Using r2SCAN in VASP 6.6.1, we look for the strain along [110] under uniaxial stress that brings the transverse strain of MgSc (CsCl type) to -0.253 %, with a tolerance of 0.050 %. The available settings are limited to -2, -1, +1 and +2 %.

Our first try is at +2 %, which gives -0.453 %.
Our current value is too low, and a crystal that is stretched in one direction usually shrinks across it. The search therefore moves to -1 %, which gives 0.281 %.
Drawing a straight line through the last two results, we expect the target near +1.2 %. We take the closest available setting, +1 %, and get -0.252 %.
This lies within the tolerance around the target of -0.253 %, and the search stops after three runs.